## Biaxial strain in the (0001) plane as a control on the minimum direct gap of Al2O3 (R-3c)

This search looks for the biaxial strain in the (0001) plane that brings the minimum direct gap of Al2O3 (R-3c) to 6.9 eV within 0.1 eV. All runs use LDA in GPAW. The available settings were limited to -3.6, -2.4, -1.2 and 0 %.

With the setting at 0 %, the first result is 6.3 eV.

A value below the target came from the very first run, which used an extreme setting. Only the settings on the opposite side are left, and -2.4 % is tried next, giving 6.7 eV.

A straight line through the last two runs reaches the target at about -3.6 %. The nearest available setting is -3.6 %, which gives 6.9 eV.

Here the target of 6.9 eV is met within the tolerance, after three runs in total.